The question here is which of 12 crystals of space group C2/m has a formation energy of -0.261 eV/atom, within 0.060 eV/atom. The formation energy is calculated with PET-OMat-S+D3(BJ) in UPET, one candidate at a time.

For each candidate the mean nearest-neighbour distance is already known from earlier calculations. These values are collected below.

| candidate | mean nearest-neighbour distance (Å) |
|---|---|
| YSc6InN8 | 2.236 |
| ZnCdCl4 | 2.513 |
| GaIn2Se3 | 2.589 |
| HfTiSn2S8 | 2.493 |
| YSc4N5 | 2.224 |
| Ag2BiAsS4 | 2.663 |
| InSe | 2.680 |
| Sb2Te3 | 2.888 |
| InTe | 2.873 |
| Cs4ZrHfI8Br4 | 3.035 |
| AlGaS3 | 2.295 |
| CuAsCl4 | 2.484 |

Earlier results help here. Among crystals of space group C2/m, those whose mean nearest-neighbour distance is larger mostly have a formation energy that is higher, and this guides the choice. Starting with InSe, we obtain -0.489 eV/atom. The result is too low. Following the rule of thumb, we pick InTe, which has a larger mean nearest-neighbour distance of 2.873 Å, and obtain -0.296 eV/atom. This is the crystal that was sought, so the search ends here.